Goal: the thickness of a film with (001) faces at which the mean nearest-neighbour distance of Cu (fcc) reaches 2.5437 Å, within 0.0009 Å. Calculations use EAM in LAMMPS. The available settings are 3.6, 7.1, 10.7 and 14.3 Å. No others can be run.

Starting point: 14.3 Å. Result: 2.5465 Å.

Run one was at an extreme setting. The value was above the target. Only one direction is left to search. 7.1 Å was tried next. Result: 2.5390 Å.

Since the target is between the values at 7.1 Å and 14.3 Å, the run goes to 10.7 Å. It gives 2.5433 Å.

The target was 2.5437 Å. This result is within the tolerance. No further runs are needed.